We sought the biaxial strain in the (100) plane at which the density of Hg5TeS4 (I-4m2) reaches 7.712 g/cm³, within 0.010 g/cm³, using Stillinger-Weber calculations in LAMMPS 22 Jul 2025. Only the settings 0, +1, +2 and +3 % can be computed.

At 0 %, the first calculation gave 7.856 g/cm³.
So far the result is too high. It is known that stretching a crystal usually lowers its density. The search therefore moves to +2 %. There the value is 7.717 g/cm³.
This lies within the tolerance of the target value. No further runs are needed.